It is to be found which of 10 crystals of three elements reaches a minimum direct gap of 4.12 eV to within 0.10 eV. For this, GLLB-SC calculations in GPAW are run on one candidate at a time. Prior to these calculations, all structures were relaxed with rev-vdW-DF2.

The table below lists the known mean atomic mass of each candidate.

```
candidate,structure,mean atomic mass (u)
Sn2S3O12,R-3,30.92
CdSnO2,Aem2,65.78
Mo2Te3S,Cm,101.13
Mo4Te7Se,Pm,113.00
CdSn5S6,Cmm2,74.86
Mo2SeS3,P2_1/m,61.18
Mo4Te7S,Pm,109.09
W4Te7Se,P3m1,142.29
ScB2N3,Amm2,18.10
Sn2OF2,C2/m,58.28
```

Earlier results for crystals of three elements show that those with a higher mean atomic mass mostly have a smaller minimum direct gap. This trend is used to guide the choice of candidates.

A first calculation was made for Sn2S3O12, giving 4.44 eV.

Since the result was too high, Sn2OF2 was chosen next for its higher mean atomic mass of 58.28 u. A value of 4.15 eV was obtained.

With this result, the crystal sought is identified, and the search is stopped.